**Finding the pressure that gives CaMgC2O6 (R-3) its target lattice parameter c**

We want the pressure at which the lattice parameter c of CaMgC2O6 (R-3) comes to 14.85 Å, give or take 0.05 Å. Calculations with PET-OMAD-S in UPET 0.3.1 should tell us. Keep in mind that the calculations can only be done at 0, 4, 8 and 12 GPa.

Our first run is at 0 GPa. It comes out at 15.87 Å. So far the result is too high. We know that pressure usually shortens the lattice parameters, so that points to 4 GPa as the next setting. It gives 15.47 Å. The straight line through the two most recent runs hits the target around 10.2 GPa. At 12 GPa, the nearest available setting, we get 14.82 Å. Close enough to the target of 14.85 Å, so we are done after three runs.